The aim is to find the strain along [010] under uniaxial stress at which Ga6PN5 (Cm) has a density of 5.394 g/cm³ to within 0.008 g/cm³. Each run is a MACE-MPA-0 calculation in MACE. Runs are restricted to 0, +1.5, +3 and +4.5 %, with no intermediate settings possible.

At 0 %, the first calculation yields 5.506 g/cm³. The search moves to +3 %, because the value is too high and stretching a crystal usually lowers its density. The result there is 5.419 g/cm³. A linear estimate from the last two points gives about +3.9 %. The closest setting available, +4.5 %, gives 5.377 g/cm³. Neither +3 % nor +4.5 % gives a result within the tolerance, although the target of 5.394 g/cm³ lies between them and no setting exists in between. The best is +4.5 %, with 5.377 g/cm³. A straight line through both results meets the target at roughly +3.9 %.

For reference, the full sequence of runs is tabulated below.

| strain (%) | density (g/cm³) |
|---|---|
| 0 | 5.506 |
| 3 | 5.419 |
| 4.5 | 5.377 |